So for ZrHfO4 (P2_1), we're looking for the biaxial strain in the (100) plane where the density comes out at 7.635 g/cm³, within 0.020 g/cm³. The runs are PBE, done in VASP. We can't pick any setting we like. We can run at -1.6, -0.8, 0, +0.8 and +1.6 %, and only there.

At 0 %, the result is 7.795 g/cm³. That's our starting point. The last value was too high. We know stretching a crystal usually lowers its density. That tells us the side to search. +1.6 % is next, and it gives 7.639 g/cm³. This one is within the tolerance. So we are finished. It took two runs.